This entry determines the biaxial strain in the (100) plane at which the volume per atom of SiGe3O8 (P2) reaches 8.944 Å³, within 0.010 Å³, using rigid-ion Morse calculations in LAMMPS. Calculations are available only at the following settings: -2.25, -1.5, -0.75 and 0 %.

The first run, at 0 %, gives 9.126 Å³. So far the result is too high, and stretching a crystal usually gives it more volume. The search therefore moves to −1.5 %, which gives 8.944 Å³. At −1.5 %, with 8.944 Å³, the target of 8.944 Å³ is met. The search took two runs.